For CsPbBr2Cl (P4/mmm), at which pressure does the lattice parameter c come to 5.56 Å within 0.01 Å? This is settled by PBE calculations in GPAW 26.7.0. Runs can only be done at 0, 0.5, 1, 1.5 and 2 GPa. Nothing in between is available.

The first run, at 1 GPa, gives 5.62 Å. Because pressure usually shortens the lattice parameters, and the current value is too high, 2 GPa is the setting to try next. It gives 5.55 Å. That is within the tolerance of the target, so the search stops here after two runs. Exactly 5.56 Å would fall at about 1.857 GPa, interpolating between the runs.